This part concerns Al2Ni (C2/m). Using EAM calculations in LAMMPS 22 Jul 2025, I search for the biaxial strain in the (100) plane at which its in-plane stress is -4.369 GPa, give or take 0.400 GPa. My runs are restricted to -1.5, -0.75, +0.75 and +1.5 %.

At +1.5 % I get 3.263 GPa.

The value so far was too high. Since more stretching needs more tensile stress, I moved to +0.75 %, on the side this points to, and obtained 1.731 GPa.

The linear estimate from the last two runs is about -2.24 %. At -1.5 %, the nearest setting I can use, the result is -4.169 GPa.

This meets the target within the tolerance, so I concluded the search after three runs.